The task is to find, among 10 crystals of space group R3m that contain sulfur, a crystal with an electronic permittivity of 6.957, within 0.200. Each candidate is calculated in turn with PBEsol in VASP.

Earlier work has given us the band gap for all candidates, shown in the following table.

\begin{tabular}{lr}
\hline
candidate & band gap (eV) \\
\hline
LiCSN & 4.296 \\
VCu3Se3S & 0.812 \\
Mg2SeS & 2.602 \\
AgCSN & 2.146 \\
TaCu3Se3S & 1.574 \\
CuCSN & 2.115 \\
Be4CdSe2S3 & 2.058 \\
ZnGaPS & 1.764 \\
ZnBeS2 & 2.687 \\
NbCu3SeS3 & 1.540 \\
\hline
\end{tabular}

Earlier results give us a hint for crystals of space group R3m that contain sulfur. Those whose band gap is larger mostly have an electronic permittivity that is lower, so we pick candidates with that in mind. Our first calculation is for CuCSN, and it gives an electronic permittivity of 4.995. With the result below the target, the next choice is NbCu3SeS3, which has a smaller band gap of 1.540 eV. Its result is 7.019. With this result within the tolerance, we have found our crystal after two runs in total.